An effective hole mass of 1.482 mₑ, within 0.020 mₑ, was sought for SiGeSn2O8 (P2/m) by varying the biaxial strain in the (001) plane. All runs were performed with PBE in the unnamed plane-wave code. Calculations can be performed only at the following settings: 0, +0.75, +1.5 and +2.25 %.

Initially, a value of 1.525 mₑ was obtained at +0.75 %. As the value was too high and the direction of change was not yet known, a second run was made at +2.25 %. It gave 2.027 mₑ. The change moved away from the target. A run at 0 %, on the opposite side, gave 1.484 mₑ. As this falls within the tolerance, no further settings were examined.